MgO (rock salt): band gap against share of Mg replaced by Zn

Aim: find the share of Mg replaced by Zn at which MgO (rock salt) has a band gap of 1.821 eV (tolerance 0.100 eV). Method: SCAN, run in GPAW. Possible settings for the runs: 0, 25, 50, 75 and 100 % only.

At 100 % the result is 1.514 eV.

A value below the target at the end of the range leaves only one direction open. The run with 75 % comes next and gives 1.818 eV.

That meets the target of 1.821 eV within tolerance. No further runs needed.